Finding the thickness of a film with (0001) faces at which LiNbO3 (R-3) has the required minimum direct gap

PBEsol calculations in VASP are used to find at which thickness of a film with (0001) faces the minimum direct gap of LiNbO3 (R-3) equals 4.067 eV, within 0.005 eV. Calculations can be carried out only at the following settings: 4.7, 9.4, 14.2 and 18.9 Å.

The first run, at 9.4 Å, gives 4.030 eV. Since the value is too low and a single run gives no direction, a second run follows at 18.9 Å, giving 3.967 eV. Since the last step went the wrong way, the next run is made at 4.7 Å instead, giving 4.070 eV. After three runs, the search ends at 4.7 Å, where the result of 4.070 eV meets the target of 4.067 eV.